For ZrHf2S6 (R-3), the biaxial strain in the (0001) plane is sought at which the mean nearest-neighbour distance comes to 2.538 Å within 0.001 Å. The runs use PBE+D3(BJ) in VASP 6.6.1. Calculations are available only at the following settings: -1, 0, +1 and +2 %.

Starting at +1 %, the value comes out as 2.545 Å. The value so far is too high. Since stretching a crystal usually moves its atoms apart, the next run uses 0 %, which gives 2.538 Å. At 0 %, the result of 2.538 Å meets the target. In all, two runs were made.